Search among point defects in crystals that contain nitrogen for a target substitution energy

The question is which of 11 point defects in crystals that contain nitrogen has a substitution energy of 3.09 eV, within 0.20 eV. The substitution energy is calculated for one candidate at a time with r2SCAN+rVV10 in the unnamed plane-wave code.

From earlier calculations, the following values of change in volume per atom are available for the candidates:

| candidate | crystal structure | defect | change in volume (%) |
|---|---|---|---|
| MnCN2 | R-3m | As-doped, cell of 32 atoms | 5.3 |
| Sc3InN4 | P4/mmm | O-doped, cell of 32 atoms | -0.2 |
| MoN | WC type | W-doped, cell of 36 atoms | 0.1 |
| GaAlN2 | P3m1 | Ge-doped, cell of 48 atoms | 3.5 |
| ZrHf2Ta3N6 | P3m1 | S-doped, cell of 48 atoms | 2.0 |
| InN | wurtzite | Mn-doped, cell of 36 atoms | -1.3 |
| Y2C3N6 | C2/m | Se-doped, cell of 33 atoms | 5.0 |
| Al2In3N5 | R3m | Pb-doped, cell of 40 atoms | 1.1 |
| TiN | rock salt | Cr-doped, cell of 32 atoms | -0.4 |
| Al2Ga4PN5 | P3m1 | Sn-doped, cell of 48 atoms | 2.2 |
| ZnSiN2 | Pna2_1 | In-doped, cell of 32 atoms | 3.8 |

The candidates were chosen with the help of a trend seen in earlier results for point defects in crystals that contain nitrogen: where the change in volume per atom is larger, the substitution energy is mostly higher as well.

The search is started with Mn-doped InN. Its substitution energy is found to be 0.26 eV. Since the value is too low, a larger change in volume per atom is looked for. Pb-doped Al2In3N5 (1.1 %) is chosen and gives 2.49 eV. Fitting a straight line to the last two results gives a change in volume per atom of about 1.7 %. So S-doped ZrHf2Ta3N6 is next, at 2.0 %. Its result is 3.23 eV. This crystal matches the target of 3.09 eV within the tolerance and is taken as the result of the search.